Which strain along [0001] under uniaxial stress brings the volume per atom of Zn2GeSnO6 (R3) to 10.366 Å³, within 0.010 Å³? Calculations with rigid-ion Morse, carried out in LAMMPS, settle this. Runs are possible at -1.5, 0, +1.5 and +3 % and at no other setting.

The first run, at 0 %, gives 10.214 Å³. At this stage the value is too low. Because stretching a crystal usually gives it more volume, the search moves to +3 %. The result is 10.360 Å³. With this result the target is met within the tolerance. In total the search took two runs.